Search among crystals of space group P3m1 for a given maximum zone-centre phonon frequency without LO shift

Goal: a maximum zone-centre phonon frequency without LO shift of 192 cm⁻¹, within 20 cm⁻¹, among 9 crystals of space group P3m1. One candidate per run, calculated with PET-MAD-S 1.6 in UPET. Earlier calculations give the mean nearest-neighbour distance of each candidate:

```
candidate,mean nearest-neighbour distance (Å)
AgPdSnSb,2.75
NbGaN2,1.97
Cd4Te2SeS,2.68
MgSiN2,1.78
Hg4Te2SeS,2.70
Zn4Te2SeS,2.47
Ga3SbPN,2.21
Al3Ga3Sb5As,2.61
Al2InBAs4,2.35
```

Earlier results for crystals of space group P3m1 indicate that those with a larger mean nearest-neighbour distance mostly have a lower maximum zone-centre phonon frequency without LO shift, and the search uses this.

MgSiN2 comes first and gives 1070 cm⁻¹. To lower the result, Hg4Te2SeS is tried, with a larger mean nearest-neighbour distance of 2.70 Å. It gives 231 cm⁻¹. The linear estimate from the last two results is a mean nearest-neighbour distance of about 2.74 Å. The closest candidate left is AgPdSnSb, at 2.75 Å, which gives 189 cm⁻¹. This is the crystal being looked for. The search ends after three runs.